# Identification of a crystal with a specified ionisation energy among films that contain silicon

LDA calculations in SIESTA 5.4.2 are used to identify, among 11 films that contain silicon, a crystal whose ionisation energy equals 5.091 eV within 0.090 eV. One candidate is calculated at a time. Structural relaxation was performed separately, using PBE, before the properties were computed. Below, the candidates are given with the band gap known from earlier calculations.

```json
[
  {"candidate": "Si2Ge2SnC(010)", "crystal structure": "Cm", "film": "7.4 Å", "band gap (eV)": 0.3},
  {"candidate": "SiGe5(100)", "crystal structure": "I-4m2", "film": "6.1 Å, H-capped", "band gap (eV)": 1.2},
  {"candidate": "Si2Ge3Sn(11-20)", "crystal structure": "P3m1", "film": "6.2 Å, H-capped", "band gap (eV)": 1.3},
  {"candidate": "Si5Ge(010)", "crystal structure": "Imm2", "film": "11.7 Å, H-capped", "band gap (eV)": 0.9},
  {"candidate": "SiGe(11-20)", "crystal structure": "R-3m", "film": "7.9 Å, H-capped", "band gap (eV)": 1.1},
  {"candidate": "Si2GeN4(010)", "crystal structure": "P2_1/m", "film": "7.5 Å", "band gap (eV)": 0.8},
  {"candidate": "MgSiN2(110)", "crystal structure": "I-42d", "film": "8.2 Å", "band gap (eV)": 2.5},
  {"candidate": "Si2N2O(010)", "crystal structure": "Cmc2_1", "film": "11.1 Å", "band gap (eV)": 2.9},
  {"candidate": "HfSiO4(110)", "crystal structure": "I4_1/amd", "film": "7.0 Å", "band gap (eV)": 4.0},
  {"candidate": "SiC(10-10)", "crystal structure": "P6_3mc", "film": "10.7 Å, H-capped", "band gap (eV)": 2.5},
  {"candidate": "SiGe4(001)", "crystal structure": "C2/m", "film": "11.0 Å, H-capped", "band gap (eV)": 1.1}
]
```

Earlier results for films that contain silicon show that a larger band gap mostly goes with a higher ionisation energy, and this trend is used to guide the choice of candidates.

SiGe(11-20) is calculated first and gives 4.679 eV. The result lies below the target, and the next candidate is therefore Si2Ge3Sn(11-20), whose band gap is larger at 1.3 eV. A value of 4.795 eV is obtained. Since this result is too low, a crystal with a larger band gap is selected next: SiC(10-10), with 2.5 eV, which gives 5.110 eV. This result is within the tolerance, so this crystal was identified as the one sought.